At what pressure does ScCu3Se3 (R-3) reach a density of 6.973 g/cm³, within 0.050 g/cm³? I addressed this with a series of PBEsol calculations in VASP. Calculations can be carried out only at the following settings: 0, 5, 10 and 15 GPa.

I started the search at 5 GPa, which gave 6.672 g/cm³.

It is known that pressure raises the density. As my value so far was too low, I moved to 10 GPa, where the calculation gave 6.998 g/cm³.

This lies within the tolerance around the target of 6.973 g/cm³, so I ended the search after two runs.

Between the computed settings, 6.973 g/cm³ would be reached exactly at approximately 9.62 GPa.